Searching films with (110) faces for a chosen ionisation energy

The task is to pick from 10 films with (110) faces the one whose ionisation energy is 3.93 eV, to within 0.10 eV. Each candidate in turn is calculated with PBE, using Quantum ESPRESSO. We already know the mean nearest-neighbour distances from earlier calculations. They are:

```
candidate      crystal structure    film  mean nearest-neighbour distance (Å)
CdS(110)             zinc blende   4.2 Å                                 2.48
ZnSe(110)            zinc blende   8.1 Å                                 2.43
CsAu(110)              CsCl type   9.3 Å                                 3.74
Cd2As2O7(110)               C2/m  11.1 Å                                 1.82
ScAlN2(110)               P4/mmm   6.5 Å                                 2.08
Y2Si2O7(110)                C2/m  10.8 Å                                 1.75
V2Mn2O7(110)                C2/m  10.2 Å                                 1.79
LiI(110)               rock salt   6.4 Å                                 2.91
K3GaP2(110)                 C2/c  21.8 Å                                 2.73
HgSe(110)            zinc blende  11.1 Å                                 2.66
```

A guide for films with (110) faces: when the mean nearest-neighbour distance is larger, the ionisation energy is mostly lower. Earlier results show this.

Cd2As2O7(110) is tried first. Its ionisation energy is 7.27 eV. The value is too high. Next comes CsAu(110), whose mean nearest-neighbour distance is larger, at 3.74 Å. It gives 3.88 eV. So this crystal is the one. The search took two runs.